### The pressure at which La2CoSnO6 (P4/mmm) reaches a chosen density

At which pressure does La2CoSnO6 (P4/mmm) have a density of 7.793 g/cm³, within 0.020 g/cm³? To find out, we run PBEsol calculations in VASP at several settings. Calculations are available only at 0, 3, 6 and 9 GPa, so the answer has to be chosen from among these settings.

A first calculation at 0 GPa yields 7.449 g/cm³. The result up to now is too low. It is known that pressure raises the density, so the setting should be changed in that sense, and we therefore try 3 GPa, obtaining 7.572 g/cm³. On a straight line through the last two points, the target lies at about 8.4 GPa. The closest setting we can use is 9 GPa, and there the result is 7.798 g/cm³. With this result inside the tolerance, the search is finished.